### Target mean nearest-neighbour distance: a search among crystals of space group C2/c

Which of these 12 crystals of space group C2/c has a mean nearest-neighbour distance of 1.40 Å, to within 0.04 Å? We find out by calculating candidates one after another with SevenNet-0 in SevenNet. The mean atomic mass of each candidate is already known and is listed below.

| candidate | mean atomic mass (u) |
|---|---|
| CO2 | 14.7 |
| Cu2PbO2 | 73.3 |
| SnO2 | 50.2 |
| Ta2VC3 | 74.8 |
| CdSi2SnO6 | 38.3 |
| ScAuO3 | 58.0 |
| Ca2TeO5 | 36.0 |
| InAuO3 | 72.0 |
| TiSiGe | 49.5 |
| CoIr2 | 147.8 |
| MgSi2SnO6 | 29.5 |
| Sr2TeO5 | 47.9 |

Among crystals of space group C2/c, those with a higher mean atomic mass mostly have a larger mean nearest-neighbour distance as well, judging by earlier results. That shapes which candidate we try.

For the first candidate, Cu2PbO2, the mean nearest-neighbour distance is 1.95 Å. Since the value is too high, we try CO2, which has a lower mean atomic mass of 14.7 u. Result: 1.38 Å. This crystal fits the requirement, which wraps up the search after two runs.